At which biaxial strain in its plane does GaSbBr6 (single layer) have an ionisation energy of 6.75 eV, within 0.02 eV? The calculations below, done with AM05 in SIESTA, answer this. The structures used here were relaxed beforehand with PBE. Runs are possible only at 0, +1.5, +3 and +6 %.

The first run, at 0 %, gives 6.43 eV. With the first run at the limit of the range giving a value that was too low, every remaining setting lies on one side of it. Next in line was +3 %, which gave 6.60 eV.

Drawing a straight line through the last two results puts the target near +5.6 %. I ran the nearest setting, +6 %, and got 6.75 eV. This meets the target of 6.75 eV within the tolerance, and the search stops after three runs.